The task is to find a crystal with a minimum direct gap of 0.54 eV among 14 crystals that contain indium. A result within 0.10 eV counts. We run HSE06 in VASP, one candidate at a time. Keep in mind where the structures come from. They were relaxed earlier with r2SCAN. We already know the mean atomic mass for every candidate. Here it is:

| candidate | structure | mean atomic mass (u) |
|---|---|---|
| Sc2GaInN4 | Cm | 41 |
| ScInO3 | R3m | 42 |
| In3AgAs2Te2 | P-4m2 | 107 |
| GaInCdO4 | R3m | 52 |
| GaIn2SbAs2 | I-4m2 | 95 |
| In2S3 | I4_1md | 65 |
| YSc4InN6 | Cm | 39 |
| Y3ScIn2N6 | Pmmm | 52 |
| YGaInN3 | Imm2 | 53 |
| In2O3 | Ia-3 | 56 |
| Al2GaInS6 | P-6m2 | 43 |
| LiInO2 | I4_1/amd | 38 |
| Na3InF6 | P2_1/c | 30 |
| GaInAu2S4 | I-42m | 88 |

For crystals that contain indium, past results show a trend. When the mean atomic mass is higher, the minimum direct gap is mostly smaller. We let this guide the search.

We begin with In3AgAs2Te2. Its calculated minimum direct gap is 0.37 eV.

With the result below the target, the search moved to GaInAu2S4, whose mean atomic mass is lower at 88 u, and obtained 0.49 eV.

This crystal meets the target, 0.54 eV, and we stop after two runs.